Here, PET-MAD-S 1.6 calculations in UPET 0.3.1 locate the pressure that gives Sr3Nb2S7 (C2/m) a density of 3.924 g/cm³ to within 0.005 g/cm³. Only the settings 0, 0.5, 1, 1.5 and 2 GPa are available for this search.

The search begins at 2 GPa, which yields 4.035 g/cm³. The value so far is too high. Since pressure raises the density, the search moves to 1.5 GPa, which gives 4.009 g/cm³. A straight line through the last two runs reaches the target at about −0.13 GPa. The nearest available setting is 0 GPa, and it gives 3.927 g/cm³. The value falls within the tolerance of the target, which ends the search.